Goal: find the biaxial strain in the (001) plane at which ZnO (rock salt) has an in-plane stress of -2.84 GPa within 0.40 GPa, using PBE+D3(BJ) calculations in CP2K. Runs are possible only at -1.6, -0.8, +0.8 and +1.6 %.

With +0.8 % as the starting point, the value is 1.61 GPa. The value so far is too high. Since more stretching needs more tensile stress, the next run moves to -0.8 %, which gives -1.84 GPa. From the last two results, a straight line suggests roughly -1.26 %. The nearest choice is -1.6 %, which gives -3.94 GPa. The search ends without a match. Results for -1.6 % and -0.8 %, which are neighbours among the available settings, lie on either side of -2.84 GPa, yet both fall outside the tolerance. The nearer one is -0.8 %, with -1.84 GPa. Linear interpolation puts the target at roughly -1.18 %.